Finding the biaxial strain in the (0001) plane that gives AlInO3 (R3c) a chosen mean nearest-neighbour distance

The goal here is to find the biaxial strain in the (0001) plane at which AlInO3 (R3c) has a mean nearest-neighbour distance of 1.962 Å, within 0.001 Å. We answer this with PBE, using VASP. Keep in mind that the settings are fixed in advance. Only 0, +0.5, +1 and +1.5 % can be used.

The search begins with a run at 0 %, which gives 1.951 Å.

To correct a value that is too low, we use the fact that stretching a crystal usually moves its atoms apart. This leads to +0.5 %, and the run gives 1.956 Å.

Following a straight line through the last two points, the target should lie near +1.10 %. So the next run is at +1 %, the closest setting, and gives 1.962 Å.

This meets the tolerance, and the search finishes.